### A search among crystals that contain germanium for a wanted value of volume per atom

Among 12 crystals that contain germanium, I looked for one with a volume per atom of 16.5 Å³ (within 0.5 Å³), calculating candidates one by one with rVV10 in the unnamed code. Each candidate's mean atomic mass, which was available beforehand, is given below.

```
candidate	structure	mean atomic mass (u)
SiGeO4	I4_1/a	27.45
Sc3GeSbSe7	P3m1	73.50
ScGa3GeTe7	P3m1	101.66
GeSn4C3	R3m	72.94
ZnGe2SnO4	Pmm2	49.17
Ge2Sn2TeS5	P2_1	67.06
VGe2SbTe5	P3m1	106.22
Ge2Bi2Te5	P-3m1	133.47
Ge4PbTe4S	R3m	104.02
GeSnO2	P4/nmm	55.83
GeSnTeSe2	R3m	95.38
Ge4Te3Se	R-3m	94.04
```

For crystals that contain germanium, previous results indicate that the mean atomic mass and the volume per atom tend to rise together: where the mean atomic mass is higher, the volume per atom is mostly larger as well. This informs the order of candidates.

The calculation for GeSn4C3, the first candidate, gives 19.8 Å³.

That is too high, so the next candidate should have a lower mean atomic mass: Ge2Sn2TeS5, at 67.06 u. It gave 27.4 Å³.

The rule of thumb failed for Ge2Sn2TeS5, whose result lies further from the target. Clearly the mean atomic mass is not the only influence. Since the result is above the target, I chose a crystal with a lower mean atomic mass, namely SiGeO4 (27.45 u), which gave 11.4 Å³.

A linear estimate from the last two points places the target near a mean atomic mass of 40.08 u. The closest remaining candidate is ZnGe2SnO4, at 49.17 u, which yielded 16.5 Å³.

With this result, the crystal sought has been found, after four runs.